This search aims to identify, among 9 crystals that contain selenium, one whose transverse speed of sound equals 1.694 km/s within 0.020 km/s. The transverse speed of sound of each candidate is computed individually with MACE-MPA-0 in MACE 0.3.16.

The following table gives, for each candidate, the volume per atom taken from earlier calculations.

```
candidate            volume per atom (Å³)
Zn4TeSe2O (P-42m)                    21.3
LiGaSe2 (I-42d)                      24.2
Mg6TeSe3S2 (Pm)                      27.0
In2CdTe2Se2 (Aem2)                   34.0
ZnCdSeS (Pmm2)                       24.8
CdCu2SnSe2S2 (Fmm2)                  23.5
TiTaTe2Se2 (Pm)                      27.6
ZnCd2Se3 (P3m1)                      28.0
In2CdTe2Se2 (Ama2)                   34.1
```

In earlier results for crystals that contain selenium, the volumes per atom and transverse speeds of sound mostly move in opposite directions: a larger volume per atom goes with a lower transverse speed of sound. The search draws on this.

The search starts with In2CdTe2Se2 (Ama2), for which the calculation gives 1.528 km/s. As the value is too low, a candidate with a smaller volume per atom is selected, namely In2CdTe2Se2 (Aem2), with 34.0 Å³. Its result is 1.558 km/s. Because the result lies below the target, the choice falls on a crystal with a smaller volume per atom, namely ZnCd2Se3 (28.0 Å³). The calculated value is 1.706 km/s. The crystal thus meets the target of 1.694 km/s, and the search concludes.